## Finding the share of S replaced by Cl at which W3Se2S4 (Cm) reaches a chosen lattice parameter a

The aim here is to find the share of S replaced by Cl at which the lattice parameter a of W3Se2S4 (Cm) reaches 12.450 Å, within 0.007 Å. This is done with calculations using PBE+D3(BJ) in the unnamed code. Calculations can only be carried out at the following settings: 0, 5, 8.33 and 12.5 %.

A first run is made at 5 %, and it gives 12.500 Å. This is too high, and one run alone does not show which way to go, so a second run is made at 12.5 %. It gives 12.588 Å.

A linear estimate from the last two runs gives about 0.7 %. The next run is therefore made at 0 %, the nearest available setting, and gives 12.452 Å. This meets the target of 12.450 Å within the tolerance, and the search ends.